Which of 11 crystals with the cubic Laves structure has a density of 8.70 g/cm³, within 0.30 g/cm³? Density is calculated one candidate at a time with PET-MAD-S 1.6 in UPET. The candidates, with mean atomic mass as already known:

<table>
<tr><th>candidate</th><th>mean atomic mass (u)</th></tr>
<tr><td>Au2As</td><td>156.3</td></tr>
<tr><td>LaRh2</td><td>114.9</td></tr>
<tr><td>Li2Mg</td><td>12.7</td></tr>
<tr><td>ScSn2</td><td>94.1</td></tr>
<tr><td>YRh2</td><td>98.2</td></tr>
<tr><td>NbCo2</td><td>70.3</td></tr>
<tr><td>ScCd2</td><td>89.9</td></tr>
<tr><td>SrRh2</td><td>97.8</td></tr>
<tr><td>TaBe2</td><td>66.3</td></tr>
<tr><td>BaPt2</td><td>175.8</td></tr>
<tr><td>Au2Pb</td><td>200.4</td></tr>
</table>

The choice is guided by earlier results for crystals with the cubic Laves structure: where the mean atomic mass is higher, the density is mostly higher. The first candidate, ScSn2, gives 6.17 g/cm³. The result is too low, so LaRh2 follows, its mean atomic mass higher at 114.9 u. Result 10.16 g/cm³. The last two results, joined by a straight line, reach the target at a mean atomic mass of approximately 107.3 u. The next candidate is therefore YRh2 (98.2 u), giving 9.22 g/cm³. The result is too high, so SrRh2 follows, its mean atomic mass lower at 97.8 u. Result 8.58 g/cm³. It is within tolerance, so this is the crystal sought.